At which share of Al replaced by Ga does the density of MgAl2O4 (spinel) reach 4.46 g/cm³, within 0.08 g/cm³? I answer this with LDA calculations in SIESTA. Only the following settings can be used for a run: 0, 25, 50, 75 and 100 %.

My first run is at 25 % and gives 4.05 g/cm³. Since the result is too low and one point does not show the direction, I add a run at 0 %. It yields 3.62 g/cm³.

From the last two runs, a linear estimate gives roughly 49 %. I use 50 %, as close as the settings allow, and get 4.46 g/cm³. This result is close enough to the target of 4.46 g/cm³, and I end the search after three runs.